### Searching crystals that contain gallium for a target minimum direct gap

Which of 11 crystals that contain gallium has a minimum direct gap of 1.201 eV, within 0.080 eV? The minimum direct gap is calculated for one candidate at a time with PBEsol in Quantum ESPRESSO 7.5. The candidates and their formation energies from earlier calculations are listed in the table.

| candidate | formation energy (eV/atom) |
|---|---|
| Ba2TaGaO6 (Fm-3m) | -2.84 |
| GaIn3AsP3 (Amm2) | -0.24 |
| ScGaN2 (P-6m2) | -1.10 |
| Al2Ga3N5 (I-4m2) | -0.97 |
| SrLiGaP2 (I-4m2) | -0.79 |
| Al2Ga2InAs5 (I-4m2) | -0.32 |
| Al2Ga6AsP7 (P3m1) | -0.42 |
| GaInP2 (Cm) | -0.29 |
| AlGa2InP4 (P-4m2) | -0.38 |
| Zn2GaInO5 (P6_3/mmc) | -1.67 |
| Al3Ga2As5 (R3m) | -0.38 |

Earlier results for crystals that contain gallium show that a higher formation energy mostly goes with a smaller minimum direct gap. This guides the choice among the candidates. The search starts with Al2Ga3N5. The result is 2.558 eV. The result is above the target, so a crystal with a higher formation energy comes next. This is GaInP2, with -0.29 eV/atom. Its result is 0.993 eV. This is below the target. A candidate with a lower formation energy is needed, and Al2Ga6AsP7 (-0.42 eV/atom) is chosen. It gives 1.217 eV. Its value meets the target of 1.201 eV. This is the crystal that was looked for.